The task is to find, among 9 crystals that contain boron, a crystal with an effective electron mass of 0.264 mₑ within 0.010 mₑ. We use PBE in CP2K 2026.2 and treat the candidates one by one.

For each candidate, the minimum direct gap is already known from previous calculations. The table collects these values.

| candidate | minimum direct gap (eV) |
|---|---|
| TaBC2 (P6_3mc) | 0.369 |
| AlBN2 (P-4m2) | 3.085 |
| AlB3P2N2 (R3m) | 1.050 |
| Na2ZrAlBO6 (R3m) | 2.974 |
| Sc4Ga3BN8 (Pm) | 2.313 |
| Sc3AlB2N6 (Cm) | 1.706 |
| BPO4 (I-4) | 7.547 |
| Ba2HgB2O6 (R-3m) | 1.423 |
| AlBN2 (P3m1) | 5.059 |

Among crystals that contain boron, a larger minimum direct gap mostly goes with a larger effective electron mass, as earlier results show. The search uses this relation to choose its candidates.

1. We begin with Sc3AlB2N6, which gives 1.865 mₑ.
2. Too high a value calls for a smaller minimum direct gap. With 0.369 eV, TaBC2 fits, and its calculation yields 0.095 mₑ.
3. A linear estimate from the last two results places the target near a minimum direct gap of 0.497 eV. We take AlB3P2N2, the closest of those left at 1.050 eV, and obtain 0.408 mₑ.

After three runs, the search ends without a match. The results so far, together with the rule that guides the search, place the wanted crystal at a minimum direct gap between 0.369 eV and 1.050 eV, but none of the untried candidates falls in that range. The closest result belongs to AlB3P2N2, at 0.408 mₑ.